The maximum zone-centre phonon frequency without LO shift of 11 crystals of two elements is computed candidate by candidate at the AM05 level in VASP until a value of 318.4 cm⁻¹ within 20.0 cm⁻¹ is obtained.

The table below lists the previously known mean atomic mass of each candidate.

| candidate | structure | mean atomic mass (u) |
|---|---|---|
| WO3 | ReO3 type | 58 |
| Si7Sn | P-43m | 39 |
| CoSi | P2_13 | 44 |
| AgAu | P4/mmm | 152 |
| Au2S | Pn-3m | 142 |
| SiO2 | Pa-3 | 20 |
| SiGe | P-6m2 | 50 |
| BeO | P4_2/mnm | 13 |
| Al3Ru2 | P-3m1 | 57 |
| TiGe | NiAs type | 60 |
| AlIr3 | Cu3Au type | 151 |

Candidates are selected on the basis that, for crystals of two elements, earlier results mostly link a higher mean atomic mass with a lower maximum zone-centre phonon frequency without LO shift. The search begins with Si7Sn, for which a maximum zone-centre phonon frequency without LO shift of 474.3 cm⁻¹ is calculated. As the result is too high, TiGe is calculated next, its mean atomic mass of 60 u being higher. It yields 322.8 cm⁻¹. This result is within the tolerance, so this crystal was identified as the one sought.